Using GPAW with PBE, the search determines the biaxial strain in the (010) plane at which the band gap of Si2N2O (Cmc2_1) equals 5.196 eV, within a tolerance of 0.050 eV. Calculations are limited to a fixed set of settings, namely -3, -1.5, 0, +1.5 and +3 %.

Starting at +3 %, the workflow obtains 4.370 eV. With the starting setting at the edge of what is available and its result below the target, the search can only proceed in one direction. It moves to 0 %, where the calculation returns 4.938 eV. Following a straight line through the previous two runs, the target should lie near -1.4 %. The nearest setting that can be used is -1.5 %, and it yields 5.193 eV. This meets the target within the allowed tolerance, and the search ends with three runs in total.